We want to find the strain along [001] under uniaxial stress at which ZnCd3Te2Se2 (Amm2) has a minimum direct gap of 0.24 eV, within 0.01 eV. The runs are done with LDA in Quantum ESPRESSO 7.5. The crystal structures had been relaxed with r2SCAN before these calculations. Keep in mind that calculations are available only at -3.6, -2.4, -1.2 and 0 %, so the answer has to be one of these settings.

We start at 0 % and obtain 0.19 eV. A value that is too low at an extreme setting leaves only one direction open. Accordingly, −2.4 % was examined next, and it gave 0.25 eV. That is within the tolerance, which ends the search after two runs. An interpolation between the calculated points puts the exact value of 0.24 eV at roughly −2.00 %.